**Search over biaxial strain in the (001) plane for the target minimum optical phonon frequency of Al4AsP3 (Amm2)**

This search looks for the biaxial strain in the (001) plane at which the minimum optical phonon frequency of Al4AsP3 (Amm2) comes to 74.18 cm⁻¹, within 0.70 cm⁻¹, using LDA in GPAW. We can run calculations only at -3.6, -2.4, -1.2 and 0 %.

The first run, at 0 %, gives 82.45 cm⁻¹. The first run uses a setting at the end of the available range and gives a value that is too high. Only settings on one side remain, so the next run uses -2.4 %, which gives 73.99 cm⁻¹. The target of 74.18 cm⁻¹ is met within the tolerance, so no further run is needed.